# Screening crystals of space group Cm by density

Which of 10 crystals of space group Cm has a density of 5.027 g/cm³, within 0.200 g/cm³? The density is calculated for one candidate at a time with PBEsol in Quantum ESPRESSO. The mean atomic mass of each candidate is known in advance and given below.

| candidate | mean atomic mass (u) |
|---|---|
| AlIn4As3P2 | 77.30 |
| CsGeI2Br | 107.85 |
| VW2MoO10 | 48.18 |
| AlB3P4 | 22.91 |
| YSc2In3N6 | 50.61 |
| Al3Ga3PN5 | 32.59 |
| Hg5Te4Se | 159.23 |
| Al7As2P3N2 | 32.83 |
| CdSnPbTe3 | 136.85 |
| GaIn3P4 | 67.26 |

Among crystals of space group Cm, a higher mean atomic mass has mostly gone with a higher density in earlier results, and the search uses this.

The first calculation, for AlB3P4, gives a density of 2.805 g/cm³.

The result lies below the target. A crystal with a higher mean atomic mass comes next, AlIn4As3P2 (77.30 u), and gives 4.967 g/cm³.

This is the crystal the search was looking for. It took two runs.